Calculations with PBE in GPAW are used to find a suitable biaxial strain in the (010) plane for HfNbCo4Si4 (Cmmm). The target is a mean nearest-neighbour distance of 2.3650 Å. The tolerance is 0.0010 Å. The available settings are limited to 0, +0.8, +1.6 and +2.4 %.

The starting setting is 0 %. The calculated value there is 2.3571 Å. The value so far is too low. Since stretching a crystal usually moves its atoms apart, the next setting is taken from the side this points to. That setting is +1.6 %. It gives 2.3717 Å. A linear estimate from the last two runs puts the target near +0.87 %. The closest setting that can be used is +0.8 %. It gives 2.3645 Å. This meets the tolerance. The workflow ends the search.